The search looks among 10 crystals that contain lanthanum for one with a maximum zone-centre phonon frequency without LO shift of 110.43 cm⁻¹, within 10.00 cm⁻¹. Each candidate is calculated in turn with AM05 in SIESTA 5.4.2. Earlier calculations provide the volume per atom of all candidates. They are collected in the table below.

| candidate | volume per atom (Å³) |
|---|---|
| La3InN (Pm-3m) | 26.5 |
| LaFe2As2 (I4/mmm) | 16.8 |
| LaMg (CsCl type) | 30.2 |
| LaBi3 (Cu3Au type) | 31.0 |
| KLaBrN (R3m) | 25.3 |
| LaLuN2 (P4/mmm) | 15.9 |
| LaAg5 (P6/mmm) | 20.8 |
| Li3LaAsP (P3m1) | 18.3 |
| LaPb3 (Cu3Au type) | 29.8 |
| LaAl3Hg (I4mm) | 21.2 |

In crystals that contain lanthanum, the volume per atom and the maximum zone-centre phonon frequency without LO shift mostly move in opposite directions, as earlier results show. Those with a larger volume per atom thus tend to have a lower maximum zone-centre phonon frequency without LO shift. This guided the search.

KLaBrN is calculated first. Its maximum zone-centre phonon frequency without LO shift comes out as 368.18 cm⁻¹. This lies above the target. A larger volume per atom is needed. LaBi3 has 31.0 Å³ and gives 103.46 cm⁻¹. The crystal meets the condition. The search took two runs.